Which of these 13 crystals that contain palladium has a density of 13.99 g/cm³, within 0.30 g/cm³? We find out by running EAM in LAMMPS 22 Jul 2025 on one candidate at a time. We already know the mean atomic mass of every candidate, so we list it here:

| candidate | mean atomic mass (u) |
|---|---|
| AgPd3 (Cmmm) | 106.78 |
| Pd4Pt (R-3m) | 124.15 |
| Au3Pd (Cu3Au type) | 174.33 |
| CoPd (CsCl type) | 82.68 |
| Au4Pd (C2/m) | 178.86 |
| Fe3Co2Pd5 (C2/m) | 81.75 |
| FePd5 (Cm) | 97.99 |
| Fe3Ni4Pd2Pt3 (Pmm2) | 100.03 |
| Al2Cu2Au3Pd2 (P3m1) | 109.42 |
| CuAgPd2 (C2/m) | 96.06 |
| Cu2AgPd (P4/mmm) | 85.35 |
| CoNi2Pd2 (R3m) | 77.83 |
| Co2Ni4PdPt (P2/m) | 81.77 |

If we look at earlier results for crystals that contain palladium, a higher mean atomic mass mostly comes with a higher density. We choose the next candidate with that in mind.

The first candidate is Au4Pd, which gives 17.98 g/cm³. That is too high, so we pick a crystal with a lower mean atomic mass: Pd4Pt, at 124.15 u, which gives 14.04 g/cm³. This crystal meets 13.99 g/cm³, and we need to look no further.